**Reaching a chosen mean nearest-neighbour distance in Mg5HgTe5S (Cm) by adjusting share of Te replaced by Se**

Calculations with MACE-MPA-0 in MACE are used to determine the share of Te replaced by Se at which the mean nearest-neighbour distance of Mg5HgTe5S (Cm) comes to 2.60 Å, within a tolerance of 0.01 Å. For this question we are restricted to runs at 0, 40, 60, 80 and 100 %.

A first calculation at 0 % returns 2.72 Å. The first run already used a setting at one end of the available range, and its value came out too high. Only settings on one side of it are therefore left to try, so the search moves on to 60 %, which gives 2.62 Å. Drawing a straight line through the two latest results, we expect the target near 72 %. We therefore run at 80 %, the closest setting available, and obtain 2.60 Å. This meets the target of 2.60 Å within the tolerance, and so the search is finished.